Selection of a crystal by volume per atom from crystals of four elements

We screen 12 crystals of four elements for a volume per atom of 12.962 Å³, within 0.600 Å³, calculating one candidate after another with PBE in VASP 6.6.1. Each candidate's mean atomic mass is already available, as listed below.

| candidate | structure | mean atomic mass (u) |
|---|---|---|
| Ho2YZn6Ni9 | P6/mmm | 74.4 |
| Ag6MoSiO8 | R3 | 56.2 |
| BaTiAl2O6 | R32 | 33.5 |
| HoV6Si2Pb4 | P6/mmm | 104.3 |
| PrCrRe3Si2 | Pnnm | 115.4 |
| TiW2CN2 | P-6m2 | 75.9 |
| BaCaHf2O6 | Pmm2 | 63.0 |
| CuAgPtIr | P3m1 | 139.7 |
| TiTaTe2Se2 | Pm | 107.0 |
| In3B2Sb4P | R3m | 88.4 |
| HfNbAlC | P-6m2 | 77.6 |
| BaTi2PbO6 | P4/mmm | 53.6 |

Earlier results for crystals of four elements show that those with a higher mean atomic mass mostly have a larger volume per atom, which guides the choice.

We start with BaCaHf2O6, which gives 14.405 Å³. Since the value exceeds the target, BaTi2PbO6 follows, with a lower mean atomic mass (53.6 u) and a result of 12.781 Å³. This lies within tolerance, so this crystal is the one sought.